This search asks at which pressure LiLaTi2O6 (I-42m) reaches a lattice parameter c of 7.75 Å, within 0.01 Å. VASP 6.6.1 with PBEsol supplies the values. Only the settings 0, 3, 6 and 9 GPa are available for a run, and the search stays within them.

At 6 GPa, the first calculation yields 7.69 Å. So far the value is too low. We know that pressure usually shortens the lattice parameters. This points to 3 GPa as the next setting, and it yields 7.72 Å. A linear estimate from the last two runs puts the target near 0.0 GPa. We run the nearest available setting, 0 GPa, and obtain 7.75 Å. The result falls within the tolerance, which completes the search.